Our goal: tune the biaxial strain in the (11-20) plane until the strain normal to the plane of AuPd (R-3m) comes to 1.9 %, to within 0.4 %. Each run is an r2SCAN calculation done in VASP. The list of possible settings is short: -3, -1.5, +1.5 and +3 %. Nothing outside that list can be run.

The first run is at +3 %, and it gives −2.8 %. Here the physics tells us where to go: a crystal that is stretched in a plane usually gets thinner across it. Our value is too low, so we step to +1.5 % and get −1.5 %. If we draw a straight line through the last two points, it hits the target near −2.4 %. So we run at −3 %, the closest available setting, and get 4.4 %. Putting a straight line through the last two results puts the target at roughly −1.1 %. The closest setting is −1.5 %, and there we get 1.9 %. Close enough, so no further runs are needed.